# Searching crystals of space group Immm for one with the wanted band gap

Here is the search for a band gap of 2.22 eV, within 0.08 eV, among 9 crystals of space group Immm. The band gap was calculated for one candidate at a time, with MS2 in VASP 6.6.1. For the geometries, I used structures that had been relaxed with PBE beforehand. We already have the mean atomic mass for all of them, as listed here.

| candidate | mean atomic mass (u) |
|---|---|
| Hf3Mo2N5 | 79.7 |
| Sc2InN3 | 41.1 |
| TiSiSn2O8 | 36.8 |
| InAgBi2 | 160.2 |
| Hf3Ru2N5 | 80.8 |
| Sc2GaN3 | 33.6 |
| Sc2AlN3 | 26.5 |
| TiTaSi2 | 71.2 |
| SiGe3O8 | 31.2 |

Earlier results for crystals of space group Immm show that those with a higher mean atomic mass mostly have a smaller band gap, and I used that to guide the choice.

The first candidate was InAgBi2, with a band gap of 0.00 eV. Being below the target, this pointed towards a lower mean atomic mass, so I took TiTaSi2 next, with a mean atomic mass of 71.2 u, and got 0.00 eV. Since the result is below the target, I picked SiGe3O8, whose mean atomic mass is lower, at 31.2 u. It came out at 2.26 eV. This crystal fits the target, so no further candidates needed checking.